The task is to find the strain along [110] under uniaxial stress that brings the band gap of ZrHfN2F2 (P-4m2) to 3.348 eV, within 0.010 eV. Each run is a PBEsol calculation in PySCF 2.15.1. Only the settings 0, +1, +2 and +3 % are open to us.

At 0 %, the first run yields 3.473 eV.
The search starts at the edge of the range of settings. That first value is already too high. So every remaining candidate lies on one side. Next comes +2 %. The result is 3.353 eV.
The target was 3.348 eV. This result lies within the tolerance, so we stop after two runs.